**Finding the pressure that sets the density of ZrO2 (fluorite)**

At which pressure does the density of ZrO2 (fluorite) reach 6.22 g/cm³, within 0.01 g/cm³? Calculations with PBE in SIESTA 5.4.2 answer this. Only the values 0, 2, 4 and 6 GPa can be sampled in the calculations.

The search begins at 0 GPa, which gives 6.08 g/cm³. The value is too low at this point. We moved to 4 GPa, since pressure raises the density. The new value is 6.18 g/cm³. From a straight line through the last two points, the target lies at about 5.6 GPa. The run at 6 GPa gives 6.22 g/cm³. The value is within the tolerance. No further runs are needed. The search took three runs.